# Screening crystals that contain selenium for a target mean nearest-neighbour distance

The workflow calculates the mean nearest-neighbour distance of 10 crystals that contain selenium, one at a time. It stops when a result lies within 0.01 Å of 2.57 Å. The calculations use MACE-MPA-0 in MACE.

The following table lists the mean atomic mass of the candidates, which is already known.

| candidate | mean atomic mass (u) |
|---|---|
| Zn2Pb2Te3Se (Pmmm) | 126 |
| Fe5CoSe6 (P-3m1) | 68 |
| LuScSe3 (R-3c) | 91 |
| InSbSe4 (Cmmm) | 92 |
| PdSnSe (P2_13) | 101 |
| Rb3KSeS4 (R3m) | 56 |
| Zn5SnSe3S3 (P3m1) | 65 |
| RbTiSeO (Pmm2) | 57 |
| Mg2ZnHgTe3Se (Aem2) | 97 |
| CdGeTeSe (R3m) | 98 |

In earlier results for crystals that contain selenium, the mean atomic mass and the mean nearest-neighbour distance mostly rise together. Candidates with a higher mean atomic mass are therefore expected to have a larger mean nearest-neighbour distance. This guides the choice.

Candidate one is RbTiSeO. It yields 2.33 Å.

The target is higher than this result. The next choice is LuScSe3, whose mean atomic mass is higher, at 91 u. It gives 2.62 Å.

The target is lower than this result. The next choice is Fe5CoSe6, whose mean atomic mass is lower, at 68 u. It gives 2.51 Å.

The search ends without a match. The results so far and the search rule place the wanted mean atomic mass between 68 u and 91 u. None of the untried candidates has a value in that range. The closest result was for LuScSe3, with 2.62 Å.